# Finding the thickness of a film with (110) faces that gave Ni (fcc) a set mean nearest-neighbour distance

Calculations with EAM in LAMMPS were used to find the thickness of a film with (110) faces that brought the mean nearest-neighbour distance of Ni (fcc) to 2.473 Å, within 0.001 Å. The runs were limited to 3.7, 7.3, 11 and 14.7 Å. No other settings were possible.

The series began at 14.7 Å, with a result of 2.477 Å. The first run had used a setting at one end of the range, and its result was too high. Only settings on one side were left, so 7.3 Å came next. It gave 2.465 Å. The target lay between the results at 7.3 Å and 14.7 Å, so the next run was at 11 Å, between them. It gave 2.473 Å. The search ended here, since the result was inside the tolerance. Total: three runs.